The task is to find, among 12 crystals of space group P6_3/mmc, one with a net spin moment per atom of 0.72 μB, within 0.04 μB. Candidates are calculated one after another with PBE+U in VASP 6.6.1. From earlier calculations we already know the volume per atom of every candidate, as the following table shows.

```json
[
  {"candidate": "LiCo2AgO4", "volume per atom (Å³)": 10.6},
  {"candidate": "Ni2CuAgO4", "volume per atom (Å³)": 11.5},
  {"candidate": "Sr3Cr2MoO9", "volume per atom (Å³)": 12.7},
  {"candidate": "Cs3FeCo2F9", "volume per atom (Å³)": 16.7},
  {"candidate": "Rb3Mn2FeF9", "volume per atom (Å³)": 16.4},
  {"candidate": "EuZn3Si3", "volume per atom (Å³)": 21.1},
  {"candidate": "Cs2KCo3F9", "volume per atom (Å³)": 15.9},
  {"candidate": "CsRb2Fe2F9", "volume per atom (Å³)": 18.3},
  {"candidate": "Cs3Fe2F9", "volume per atom (Å³)": 19.7},
  {"candidate": "Cs2KMn2F9", "volume per atom (Å³)": 18.8},
  {"candidate": "RbK2Ni3F9", "volume per atom (Å³)": 14.2},
  {"candidate": "Gd3AlNi8", "volume per atom (Å³)": 15.1}
]
```

For crystals of space group P6_3/mmc, earlier results suggest that the net spin moment per atom is mostly larger where the volume per atom is larger. We use this as a guide.

We start with Cs2KMn2F9, which gives 0.57 μB. The result is too low. Going to a larger volume per atom leads us to Cs3Fe2F9 (volume per atom 19.7 Å³), with a result of 0.71 μB. This meets the target: Cs3Fe2F9 has 0.71 μB, found in two runs.